**Strain along [010] under uniaxial stress as a means of setting the density of TaNbV2O8 (Imm2)**

The aim is to find, by calculation with PBE in VASP, the strain along [010] under uniaxial stress for which the density of TaNbV2O8 (Imm2) equals 6.29 g/cm³ within 0.01 g/cm³. Calculations are available at -2.4, -1.6, -0.8 and 0 % and at no other settings.

We begin at 0 %, where the calculation yields 6.23 g/cm³. The value so far is too low. Since stretching a crystal usually lowers its density, the next setting is -1.6 %, which gives 6.29 g/cm³. The target of 6.29 g/cm³ is thereby met within the tolerance, after two runs in all.